**Picking a crystal from mercury-doped crystals by its substitution energy**

In this example we had 14 mercury-doped crystals and wanted to find one with a substitution energy of 1.8 eV, within 0.1 eV. We calculated the substitution energy with SevenNet-0 in SevenNet, one candidate at a time. The following table shows the distance to the site's neighbours for each candidate, taken from earlier calculations.

```
candidate,crystal structure,defect,mean distance to neighbours (Å)
Ga4In2Sb5P,Pm,"Hg-doped, cell of 24 atoms",2.793
In,bcc,"Hg-doped, cell of 32 atoms",3.239
InCuO2,R-3m,"Hg-doped, cell of 28 atoms",2.408
GaAlP2,P3m1,"Hg-doped, cell of 36 atoms",2.539
GaIn2As2P,P3m1,"Hg-doped, cell of 24 atoms",2.636
PbTe,rock salt,"Hg-doped, cell of 32 atoms",3.253
TaNbAl6,C2/m,"Hg-doped, cell of 48 atoms",2.906
Al2GaInN4,Pm,"Hg-doped, cell of 32 atoms",2.274
GaAlAs2,Cm,"Hg-doped, cell of 36 atoms",2.627
AlInS3,R32,"Hg-doped, cell of 30 atoms",2.942
BaCd11,I4_1/amd,"Hg-doped, cell of 24 atoms",3.298
ZnCdSi2P4,I-4,"Hg-doped, cell of 40 atoms",2.570
Ga3AlAs4,P-4m2,"Hg-doped, +1% biaxial strain in the (001) plane, cell of 32 atoms",2.612
Ti2AlGa,Pmmm,"Hg-doped, cell of 32 atoms",2.890
```

Our choice was guided by earlier results for mercury-doped crystals. In those, a larger distance to the site's neighbours had mostly come with a lower substitution energy.

The first candidate was Hg-doped In, and its substitution energy came out as 0.0 eV.

The result was below the target. We therefore picked Hg-doped Ga4In2Sb5P, with a smaller distance to the site's neighbours of 2.793 Å, and got 0.3 eV.

This was too low, so next we chose a crystal with a smaller distance to the site's neighbours: Hg-doped InCuO2, whose distance to the site's neighbours is 2.408 Å. It gave 3.4 eV.

A straight line through the last two results gave about 2.607 Å for the distance to the site's neighbours we needed. The closest candidate still available was Hg-doped Ga3AlAs4, at 2.612 Å, and it gave 1.1 eV.

The last two results defined a straight line, which met the target at a distance to the site's neighbours of about 2.550 Å. We chose Hg-doped GaAlP2 (2.539 Å) as the closest match and obtained 1.8 eV.

The value lay within the tolerance, so this crystal was the one, and the search was complete after five runs.